Biaxial strain in the (001) plane needed for Al2NiCu (P4/mmm) to reach a target strain normal to the plane

Calculations with PBE in VASP were run to find the biaxial strain in the (001) plane that brought the strain normal to the plane of Al2NiCu (P4/mmm) to -2.72 % within 0.30 %. Runs were restricted to -2, -1, +1 and +2 %.

Run one was done at -1 % and gave 1.38 %.

The last result was too high. The next setting, +2 %, was chosen on the side indicated by the fact that a crystal that is stretched in a plane usually gets thinner across it. It gave -2.62 %.

This was within the tolerance, and the search ended after two runs.